Share of S replaced by Te required for a given mean nearest-neighbour distance in SiS2 (Ibam)

For SiS2 (Ibam), the share of S replaced by Te is varied until the mean nearest-neighbour distance comes to 2.2957 Å within 0.0200 Å. Method: optPBE-vdW, program: VASP 6.6.1. The available settings are limited to 0, 25, 50, 75 and 100 %.

Run 1, at 0 %: 2.1549 Å.
The first run was made at an end of the available range and gave a value that was too low, so only settings on one side remain. 50 % was run next and gave 2.2965 Å.
The value is within the tolerance, and the search was stopped here, after two runs.